This section determines the pressure required for ZnPb2N2 (I4/mmm) to reach a volume per atom of 17.27 Å³ within 0.10 Å³. All runs were performed in UPET at the PET-OMAD-S level. The runs are restricted to the settings 0, 2.5, 5 and 10 GPa.

Starting at 0 GPa gave 18.04 Å³.

As the result is too high and pressure lowers the volume per atom, the search was moved accordingly. With 2.5 GPa, 17.31 Å³ was obtained.

The target of 17.27 Å³ is thereby met within the tolerance, and the search was stopped.